We search for the biaxial strain in the (001) plane that brings the density of Sr2TiRuO6 (I4/m) to 5.796 g/cm³, with a tolerance of 0.010 g/cm³. Each run uses PBE in Quantum ESPRESSO. Only the settings -1.2, 0, +1.2 and +2.4 % are available for runs.

At 0 %, the first calculation yields 5.708 g/cm³. It is known that stretching a crystal usually lowers its density. The value so far is too low, so the next run uses −1.2 %, with a result of 5.794 g/cm³. The value is close enough to the target, so the search ends after two runs.